Using Stillinger-Weber in LAMMPS, we looked for the strain along [11-20] under uniaxial stress at which the mean nearest-neighbour distance of ZnS (wurtzite) equals 2.3363 Å to within 0.0005 Å. The settings open to us are -3, -2, -1 and 0 %, and no runs are possible in between.

Starting from 0 %, the result is 2.3408 Å. Our current value is too high. Physics points the way here: stretching a crystal usually moves its atoms apart. Following that, we moved to −2 % and obtained 2.3335 Å. Fitting a straight line through the two most recent results gives about −1.2 %, and the nearest setting, −1 %, yields 2.3365 Å. This is within the tolerance, so −1 % is the answer, with a value of 2.3365 Å.